### Minimum direct gap of Sr2ZnTeO6 (C2/m) and the biaxial strain in the (001) plane required for a given value

At what biaxial strain in the (001) plane does the minimum direct gap of Sr2ZnTeO6 (C2/m) reach 1.73 eV, within 0.01 eV? Calculations with PBEsol in VASP are used to answer this. The settings open to calculation are restricted to -0.75, 0, +0.75 and +1.5 %.

Starting at 0 %, one obtains 1.68 eV. The result lies below the target. To learn which way to go, a second calculation is made at −0.75 %, giving 1.74 eV. That result lies within the tolerance, and the search is complete. An interpolation between the runs places the exact value of 1.73 eV at about −0.625 %.